The aim is a density of 3.805 g/cm³ for AlInP2 (R3m), within 0.010 g/cm³, and the biaxial strain in the (0001) plane needed for it is determined by calculation (PBEsol+D3(BJ), GPAW). The choice of setting is confined to -4.5, -3, -1.5 and 0 %, as runs cannot be performed anywhere else.

A first run was made at -1.5 %, giving 3.887 g/cm³.

The value obtained so far is too high. Since stretching a crystal usually lowers its density, the next run is made with 0 %, which gives 3.808 g/cm³.

The result lies within the tolerance of the target, and no further runs are made. In total, two runs were required.